I had 10 crystals that contain zinc and wanted one with a band gap of 3.13 eV, give or take 0.08 eV. Using HSE06@PBE in GPAW, I calculated the band gap for one candidate after another. Before these calculations, I had relaxed the crystal structures with PBEsol. I started from the known mean atomic mass of each candidate:

```
candidate     structure  mean atomic mass (u)
Zn3PbTe4         P6_3mc                   114
ZnSe           wurtzite                    72
Mg3ZnSe4             Cm                    57
ZnCdGeO4         Pmc2_1                    45
MgZn7Cd2Te10         Pm                    99
ZnSO4              Pnma                    27
Nb2ZnCdSe7           C2                    83
Zn2CdSe2S         I-4m2                    72
ZnCd5S6              R3                    68
ZnGa2S4           I-42m                    48
```

To pick the next candidate, I leaned on a pattern seen in earlier results for crystals that contain zinc: where the mean atomic mass is higher, the band gap is mostly smaller.

1. I started with ZnCd5S6, which gives 2.25 eV.
2. The value is too low, so the next candidate has a lower mean atomic mass: ZnGa2S4, at 48 u, giving 3.12 eV.

With this, the search is over: this crystal is the one I was after.